The question addressed here is at which thickness of a film with (100) faces the surface energy of MgSiN2 (Pna2_1) reaches 2.022 J/m², within 0.002 J/m². It is answered by PBEsol calculations in GPAW. The available runs are restricted to 5.3, 7.9, 10.6 and 13.2 Å, and no intermediate settings can be computed.

A first calculation at 5.3 Å gives 1.871 J/m². The search began at an extreme of the available settings. The value obtained there was too low, which leaves only settings on one side. Of these, 7.9 Å is taken next and gives 1.998 J/m². The last step went in the right direction but not far enough. The next run, at 13.2 Å, further along, gives 2.028 J/m². With the target between the values obtained at 7.9 Å and 13.2 Å, the next calculation is made at 10.6 Å, yielding 2.023 J/m². The target, 2.022 J/m², is thus reached within the tolerance after four runs.